# Hg5Se2S3 (Cm): finding the right strain along [010] under uniaxial stress for a target volume per atom

So for Hg5Se2S3 (Cm), we're looking for the strain along [010] under uniaxial stress where the volume per atom comes out at 27.648 Å³, within 0.004 Å³. The runs are vdW-DF-C09, done in SIESTA 5.4.2. The choices are 0, +0.8, +1.6 and +2.4 %. Those are the only settings we can run.

The first run is at +1.6 %, and it gives 27.622 Å³. The last value was too low. We know stretching a crystal usually gives it more volume. That tells us the side to search. +2.4 % is next, and it gives 27.649 Å³. That is within the tolerance. We stop here. For exactly 27.648 Å³, interpolation between the runs gives about +2.370 %.